# Finding the biaxial strain in the (001) plane that gives YScGa4N6 (Cm) a target strain normal to the plane

Problem: find the biaxial strain in the (001) plane for which the strain normal to the plane of YScGa4N6 (Cm) is 0.87 %, within 0.20 %. Method: calculations with MACE-MPA-0, carried out in MACE 0.3.16. Runs are possible at -2.4, -1.2, +1.2 and +2.4 % and at no other setting.

Starting at +1.2 %, we obtain −0.91 %. The value so far is too low. Since a crystal that is stretched in a plane usually gets thinner across it, the next setting to try is −1.2 %, which gives 0.92 %. The run at −1.2 % gives 0.92 %, within the allowed range around 0.87 %. So the answer is −1.2 %, found in two runs.